The search runs over 11 crystals of space group Cm. The target density is 6.297 g/cm³, within 0.070 g/cm³. One candidate at a time gets a PBE+D3 calculation in CP2K 2026.2.

Each candidate comes with a known mean atomic mass. The table shows these values.

```
candidate      mean atomic mass (u)
Bi4TeSeS4                     117.1
MgCd5O6                        56.9
Ga6Sb5N                        86.8
Ga6Sb5As                       91.8
Cd4B3SbO10                     42.4
MgZn5O6                        37.3
Cd3Te2Se                      111.9
BiSb3Se6                      104.8
BaSr3Hg2Bi4                   163.7
Al2GaInSb2AsP                  73.5
Ga2InSbAs2                     87.6
```

Among crystals of space group Cm, earlier results link the two properties. A higher mean atomic mass mostly comes with a higher density. That guides the next choice.

We start with Bi4TeSeS4. The result is 6.903 g/cm³. The value is above the target. Next comes a crystal with a lower mean atomic mass: Ga2InSbAs2, at 87.6 u. Its result is 5.332 g/cm³. Use the last two results for a linear estimate. It gives a mean atomic mass near 105.7 u. The best match left is BiSb3Se6, at 104.8 u, which gives 6.265 g/cm³. This meets 6.297 g/cm³ within the tolerance. So the search has found its crystal.